This problem asks for the biaxial strain in the (001) plane that brings the in-plane stress of Ti4CoNi3Si4 (Pm) to -6.817 GPa, within 0.600 GPa. Each run is a PBE calculation in VASP 6.6.1. Only the settings -2, -1, +1 and +2 % are available for the runs.

The search begins at +2 %, where the result is 5.647 GPa. The current value is too high. It is known that more stretching needs more tensile stress, so the search continues with +1 %, which yields 2.940 GPa. A linear estimate from the last two results places the target at about -2.6 %. The closest setting available, -2 %, gives -6.619 GPa. The target is reached at -2 %, where the result is -6.619 GPa. This required three runs.